The task is to find, among 9 crystals of space group P-3m1, a crystal whose elastic constant C33 is 289.8 GPa, to within 20.0 GPa. Each candidate is calculated in turn with MACE-MPA-0 in MACE. For each candidate, the mean nearest-neighbour distance is known from earlier calculations:

```
candidate   mean nearest-neighbour distance (Å)
AlAu2BiO4                                  2.09
Ta2NbC3                                    2.23
CrMoC2                                     2.11
HfNb2CN2                                   2.21
Ba2SrHf3O9                                 2.26
Ba3Ta2PbO9                                 2.20
ZrTa2Ge3                                   2.64
CsKI2                                      3.70
CrMo2N3                                    2.12
```

The choice is guided by earlier results for crystals of space group P-3m1. In these, a larger mean nearest-neighbour distance mostly comes with a lower elastic constant C33.

First we calculate Ta2NbC3 and obtain 597.9 GPa. This is too high, so a crystal with a larger mean nearest-neighbour distance comes next: Ba2SrHf3O9, with 2.26 Å. It gives 278.8 GPa. That is close enough to 289.8 GPa, and the search ends with this crystal.